Using GPAW with HSE06@PBE, we change the strain along [100] under uniaxial stress for CdGeP2 (I-42d) until its band gap lies within 0.005 eV of 1.502 eV. Structures were relaxed beforehand with r2SCAN. Runs can be done only at -1.5, -0.75, 0, +0.75 and +1.5 %.

We start at 0 % and obtain 1.555 eV. Too high. With a single point the direction is unknown, so we try +0.75 %, which gives 1.528 eV. A straight line through the last two results points to roughly +1.47 %. We take +1.5 %, the nearest setting available, and get 1.499 eV. The result is close enough to 1.502 eV, and the search ends here.